The aim here is to find the pressure at which MgPbS2 (R3m) has a minimum direct gap of 2.878 eV, within 0.010 eV. The calculations use PBE0@PBE in GPAW 26.7.0. For the structures, we relied on a prior relaxation with rev-vdW-DF2. The available runs cover 0, 1.5, 3 and 6 GPa, and nothing in between or beyond.

The first run, at 0 GPa, gives 3.093 eV. An extreme setting was tried first. The value there is too high. Only one direction is left open. Setting 3 GPa is run next. It yields 2.981 eV. A linear estimate from the last two runs points to about 5.8 GPa. We use 6 GPa, the closest setting available, and get 2.877 eV. That result is within the tolerance, which ends the search.